I tried to determine the biaxial strain in the (10-10) plane at which SiO2 (P6_222) reaches a strain normal to the plane of 1.790 %, allowing a deviation of 0.200 %. All runs were done with BKS in LAMMPS. My calculations are limited to the settings -2, -1, +1 and +2 %.

The first calculation was at +2 %, and the result was -2.324 %. The value so far was too low. Since a crystal that is stretched in a plane usually gets thinner across it, I moved to -1 %, which gave 1.146 %. From a linear estimate based on the last two runs, the target should be at about -1.6 %. I ran the closest available setting, -2 %, and got 2.282 %. My search ended without a suitable setting. The target of 1.790 % falls between the results of -2 % and -1 %, and since these are neighbours, there is nothing in between to try. The closest result is 2.282 %, for -2 %. Interpolating linearly, I would expect the target at about -1.6 %.